Target: an effective hole mass of 0.42 mₑ, within 0.04 mₑ. Candidates: 12 crystals of space group P6_3mc. Method: r2SCAN in VASP, one candidate per run. Known values of the minimum direct gap, from previous calculations, for all candidates:

```json
[
  {"candidate": "Al2BN3", "minimum direct gap (eV)": 5.1},
  {"candidate": "In2BN3", "minimum direct gap (eV)": 0.7},
  {"candidate": "ZrC", "minimum direct gap (eV)": 1.0},
  {"candidate": "CaAlBiO", "minimum direct gap (eV)": 1.2},
  {"candidate": "MgO", "minimum direct gap (eV)": 4.3},
  {"candidate": "CaAlAsO", "minimum direct gap (eV)": 3.0},
  {"candidate": "KSnSb", "minimum direct gap (eV)": 0.6},
  {"candidate": "AlGa2N3", "minimum direct gap (eV)": 3.0},
  {"candidate": "Mg3TeSe2", "minimum direct gap (eV)": 2.4},
  {"candidate": "MgHgSe2", "minimum direct gap (eV)": 0.6},
  {"candidate": "CaAlSbO", "minimum direct gap (eV)": 1.8},
  {"candidate": "CaAlPO", "minimum direct gap (eV)": 3.5}
]
```

For crystals of space group P6_3mc, earlier results link a larger minimum direct gap to a larger effective hole mass in most cases. Candidates are chosen with this in mind.

For CaAlAsO, the first candidate, the effective hole mass is 0.35 mₑ.

The value is too low. The candidate CaAlPO has a larger minimum direct gap, 3.5 eV, and its result is 0.43 mₑ.

This matches 0.42 mₑ within the tolerance. The search ends here.